Setting the biaxial strain in the (0001) plane to match a wanted volume per atom for AlGaAsN (P3m1)

This search looks for the biaxial strain in the (0001) plane that brings the volume per atom of AlGaAsN (P3m1) to 16.21 Å³ within 0.04 Å³, using VASP 6.6.1 with PBE+D3. The settings available for a run are -3, -2, -1 and 0 %, and nothing in between.

At 0 %, the first calculation comes out at 16.74 Å³.

So far the value is too high, and stretching a crystal usually gives it more volume. That points to -1 % as the next setting, and it gives 16.49 Å³.

A straight line through the last two runs reaches the target at about -2.1 %. The nearest available setting is -2 %, which gives 16.24 Å³.

This is within the tolerance of the target, so the search stops here.